### Searching crystals with the cubic perovskite structure for a target lattice parameter a

Using SevenNet-0 in SevenNet, I calculate the lattice parameter a of 11 crystals with the cubic perovskite structure one at a time until one gives 5.48 Å within 0.10 Å.

The mean atomic mass of each candidate is already known and is listed below.

\begin{tabular}{lr}
\hline
candidate & mean atomic mass (u) \\
\hline
MgTaO3 & 50.65 \\
TlPbI3 & 158.46 \\
KFeF3 & 30.39 \\
ScInO3 & 41.55 \\
BaInH3 & 51.03 \\
SiPbO3 & 56.66 \\
KSnI3 & 107.70 \\
RbGeBr3 & 79.56 \\
TiGeO3 & 33.70 \\
YAlO3 & 32.78 \\
CsBaH3 & 54.65 \\
\hline
\end{tabular}

For crystals with the cubic perovskite structure, a higher mean atomic mass has mostly gone with a larger lattice parameter a in earlier results, and this guided my choice.

For CsBaH3, the first candidate, I get 5.10 Å.

That is too low, so I take a crystal with a higher mean atomic mass next: RbGeBr3, with 79.56 u. It gives 5.54 Å.

So this crystal is the one I was looking for, found after two runs.